This search asks which pressure gives Cu3Ir (Cmmm) a density of 12.96 g/cm³, with a tolerance of 0.05 g/cm³. The answer comes from a series of calculations with PET-MAD-S 1.6 in UPET. Only 0, 4, 8 and 12 GPa are available as settings for the runs, and any answer must be chosen from among them.

We begin with a first run at 0 GPa, which gives 12.53 g/cm³.

Because the current value is too low, we need to push it the other way. Here a basic physical fact helps: pressure raises the density. Following it, we choose 8 GPa and obtain 13.09 g/cm³.

The target is bracketed by the runs at 0 GPa and 8 GPa. A run at 4 GPa, between them, gives 12.82 g/cm³.

The target 12.96 g/cm³ lies between the results for 4 GPa and 8 GPa, which are neighbouring settings, yet neither result falls within the tolerance. The closer of the two is 8 GPa, with 13.09 g/cm³. A straight line between the two results would reach the target at about 6.1 GPa.

All the runs from this walk-through are gathered in the next table, listed from first to last.

| pressure (GPa) | density (g/cm³) |
|---|---|
| 0 | 12.53 |
| 8 | 13.09 |
| 4 | 12.82 |